The search varies the biaxial strain in the (001) plane until the volume per atom of ScTaIn2As2 (F222) matches 19.073 Å³ within 0.030 Å³, using PBEsol in VASP. Runs are possible at 0, +0.75, +1.5 and +2.25 % only.

At 0 %, the first calculation gives 18.873 Å³. So far the result is too low, and stretching a crystal usually gives it more volume. The next run therefore uses +1.5 % and yields 19.299 Å³. A linear estimate from the last two runs puts the target near +0.70 %. The run at +0.75 %, the closest setting available, gives 19.082 Å³. This meets the target of 19.073 Å³ within the tolerance, so no further run follows.